**Finding the biaxial strain in the (001) plane that gives MgZnO2 (Pmn2_1) the wanted in-plane stress**

The goal is to find the biaxial strain in the (001) plane at which the in-plane stress for MgZnO2 (Pmn2_1) comes to 3.6 GPa, within 0.4 GPa. I ran PET-OMAD-S calculations in UPET at several settings. The calculations can only be done at -2, -1, +1 and +2 %. Any answer has to come from that set.

The first setting tried is −2 %, which gives −4.2 GPa. The value so far is too low. Since more stretching needs more tensile stress, the next setting to try is −1 %, which gave −2.2 GPa. From the last two runs, a linear estimate gives about +1.9 %. The next run is at +2 %, the closest setting available, and it gives 3.5 GPa. That's within the tolerance, so the search is done.

Here is the complete set of runs in the order they were made:

```
strain (%),in-plane stress (GPa)
-2,-4.2
-1,-2.2
2,3.5
```